Which of 12 crystals of three elements has an effective electron mass of 0.63 mₑ, to within 0.02 mₑ? The effective electron mass is calculated with LDA in PySCF 2.15.1, one candidate at a time. All geometries were taken from earlier relaxations with rev-vdW-DF2. The following table lists the band gap of the candidates, as found in earlier calculations.

| candidate | structure | band gap (eV) |
|---|---|---|
| CaSnCl4 | P4/nmm | 2.7 |
| GeSnSe2 | Pmc2_1 | 0.5 |
| Sc2Ge2Te5 | P-3m1 | 0.4 |
| PtSn3Se8 | C2/m | 0.3 |
| CdPbCl4 | P2/m | 3.1 |
| GeSnSe2 | P2_1/m | 0.4 |
| Sn4SeS3 | Pm | 0.6 |
| PbSnS2 | Pmn2_1 | 0.9 |
| WMoS4 | P-6m2 | 0.9 |
| Ge3SnSe4 | Pm | 0.5 |
| GeBi4Te7 | P-3m1 | 0.4 |
| CaPbCl4 | P4/nmm | 2.9 |

For crystals of three elements, earlier results indicate that the effective electron mass is mostly larger where the band gap is larger. We let this steer the search. The first candidate is GeSnSe2 (P2_1/m), whose effective electron mass comes out at 0.20 mₑ. The result is below the target. The next candidate should have a larger band gap, and CaSnCl4, at 2.7 eV, gives 0.60 mₑ. A straight line through the last two results puts the target at a band gap of about 2.9 eV. Of the candidates left, CaPbCl4 (2.9 eV) comes nearest, and it gives 0.62 mₑ. This is the crystal that meets the target of 0.63 mₑ, and we stop after three runs.